## Target minimum direct gap among crystals of space group P6_3/mmc

Which of 9 crystals of space group P6_3/mmc has a minimum direct gap of 1.398 eV, within 0.100 eV? The minimum direct gap is calculated with HSEsol in VASP 6.6.1, one candidate at a time. Each structure was first relaxed with r2SCAN. Candidates with their known mean atomic mass:

| candidate | mean atomic mass (u) |
|---|---|
| Na3P | 24.99 |
| GaInO3 | 46.51 |
| ScAl3C3 | 23.13 |
| NaLiS2 | 23.51 |
| GaInS3 | 56.14 |
| Ga2O3 | 37.49 |
| NaLiSe2 | 46.97 |
| NaBeAs | 35.64 |
| NaLiO2 | 15.48 |

Earlier results for crystals of space group P6_3/mmc show that those with a higher mean atomic mass mostly have a smaller minimum direct gap. This guides the choice.

For Ga2O3, tried first, the minimum direct gap comes out at 3.849 eV.

Too high, hence GaInS3, with mean atomic mass 56.14 u, which is higher. It gives 0.796 eV.

Below the target, so a lower mean atomic mass is needed: NaLiSe2, at 46.97 u, gives 1.374 eV.

The result meets 1.398 eV within the tolerance, and this crystal is the one looked for.